Which of 12 films with (0001) faces that contain tin has a surface energy of 0.504 J/m², to within 0.020 J/m²? The surface energy is calculated for one candidate after another with PET-OMAD-S in UPET. Each candidate's mean nearest-neighbour distance, taken from earlier calculations, appears in the following table.

| candidate | crystal structure | film | mean nearest-neighbour distance (Å) |
|---|---|---|---|
| Li5Sn2(0001) | R-3m | 19.8 Å | 2.77 |
| InAuSn(0001) | R-3m | 15.3 Å | 2.84 |
| Pt2Sn3(0001) | P6_3/mmc | 13.0 Å | 2.70 |
| HfSn2(0001) | P6_222 | 12.8 Å | 2.95 |
| Sn3N4(0001) | P6_3/m | 3.4 Å | 2.02 |
| Mg3Sn(0001) | P6_3/mmc | 12.9 Å | 3.09 |
| HgSn3(0001) | P6_3/mmc | 5.5 Å | 3.19 |
| ZnSnO3(0001) | R-3 | 18.7 Å | 2.00 |
| WSn2(0001) | P6_222 | 10.0 Å | 2.77 |
| BaSn3(0001) | P6_3/mmc | 8.1 Å | 3.12 |
| ScSn3(0001) | P6_3/mmc | 5.6 Å | 3.12 |
| SnO2(0001) | P3_121 | 6.3 Å | 1.98 |

For films with (0001) faces that contain tin, earlier results indicate that surface energy mostly falls where mean nearest-neighbour distance is larger. The search uses this to pick candidates.

1. A first calculation on SnO2(0001) yields 0.847 J/m².
2. Since the result is too high, Pt2Sn3(0001) is chosen next for its larger mean nearest-neighbour distance of 2.70 Å, and it gives 0.845 J/m².
3. Too high. Next is HgSn3(0001), whose mean nearest-neighbour distance of 3.19 Å is larger, with a result of 0.314 J/m².
4. Next, HfSn2(0001) is chosen, since its mean nearest-neighbour distance of 2.95 Å lies nearest to the 3.01 Å given by a straight line through the last two results. It gives 1.228 J/m².
5. Since the result is above the target, BaSn3(0001) is chosen next for its larger mean nearest-neighbour distance of 3.12 Å. Its result is 0.400 J/m².
6. Joining the last two results by a straight line gives a mean nearest-neighbour distance of about 3.10 Å. Mg3Sn(0001), with 3.09 Å, is nearest among those left and yields 0.514 J/m².

That matches 0.504 J/m² closely enough, so the search stops after six runs.